**Finding a wanted density among crystals that contain tellurium**

The task is to identify, from 11 crystals that contain tellurium, a crystal whose density equals 4.71 g/cm³ within 0.20 g/cm³. I proceed candidate by candidate, calculating the density with PBE in the unnamed code. The table below gives the mean atomic mass of every candidate, which was known before the search began.

```
candidate               structure  mean atomic mass (u)
ZnBe4Te                     P-6m2                  38.2
MgCd3Te4                    P-4m2                 109.0
Al3Te2                       R-3c                  67.2
Mg3TeSe2                   P6/mmm                  59.7
Pt2Te                       Pn-3m                 172.6
HgTe                         Imm2                 164.1
MgTe                     wurtzite                  76.0
Zn2Be5Cd2HgTe10                Cm                  93.9
Sn2Te                      P6/mmm                 121.7
Mg2Zn3Te5                     R3m                  88.3
YTiTe3           cubic perovskite                 103.9
```

In earlier results for crystals that contain tellurium, the mean atomic mass and the density have mostly risen together, a higher mean atomic mass going with a higher density. I follow this trend in picking the next candidate. The search starts with Al3Te2. Its density is 3.83 g/cm³. As the value is too low, I went on to Mg2Zn3Te5, whose mean atomic mass of 88.3 u is higher. The calculation gives 4.66 g/cm³. The calculation for Mg2Zn3Te5 gives 4.66 g/cm³, which satisfies the target. I needed two runs in all.